### Locating the target density in a screen of crystals that contain sulfur

Using LDA in VASP 6.6.1, we calculate the density of 12 crystals that contain sulfur one by one until one reaches 7.667 g/cm³ within 0.200 g/cm³.

The mean atomic mass is available for all candidates:

```
candidate      structure  mean atomic mass (u)
NaYS2               R-3m                  44.0
Ag2S        antifluorite                  82.6
In2S3           I4_1/amd                  65.2
In2TeS              Fmmm                  97.3
CaMoS2Cl           I-4m2                  47.1
Na3LiS4            P-3m1                  25.5
Ge2Sb2SeS4            Cm                  66.2
HgSnS3               R-3                  83.1
Ti2Se3S             P3m1                  60.8
Bi2SbS3            P-3m1                 106.0
HfSnSe2S2             Pm                  86.5
W2TeS3              P3m1                  98.6
```

Earlier results for crystals that contain sulfur show that those with a higher mean atomic mass mostly have a higher density. This guides the choice.

Na3LiS4 comes first and gives 2.213 g/cm³. The value falls short, so we choose a higher mean atomic mass. In2TeS, with 97.3 u, gives 6.033 g/cm³. Since the value is too low, we pick Bi2SbS3, whose mean atomic mass is higher at 106.0 u. The result is 7.649 g/cm³. With the target, 7.667 g/cm³, met, this is the crystal sought. The search ends after three runs.